The question is which biaxial strain in the (0001) plane gives Li2TaNbO6 (R-3) a minimum direct gap of 2.967 eV, allowing a deviation of 0.009 eV. I answer it with VASP, at the PBE level. The structures used here had been relaxed beforehand with PBEsol, not with the method of the calculations themselves. Calculations can be done at -2.4, -1.2, 0, +1.2 and +2.4 % and at no other settings.

I start at 0 % and obtain 3.029 eV. That is too high, and one run does not show which way to go, so I make a second run at +1.2 %. It gives 2.973 eV. This meets the target of 2.967 eV within the tolerance, so no further run is needed.